# Which biaxial strain in its plane gives SnSeS (single layer) the band gap we want

The question is at which biaxial strain in its plane the band gap of SnSeS (single layer) reaches 0.886 eV, within 0.009 eV. I answer it with rev-vdW-DF2 calculations in CP2K. The available runs cover -1.2, 0, +1.2 and +2.4 %, with nothing in between.

The first run, at +1.2 %, gives 0.951 eV. That is too high, and one run does not tell me which way to go, so I make a second run at 0 %. It gives 0.890 eV. It falls within the tolerance, which ends the search after two runs.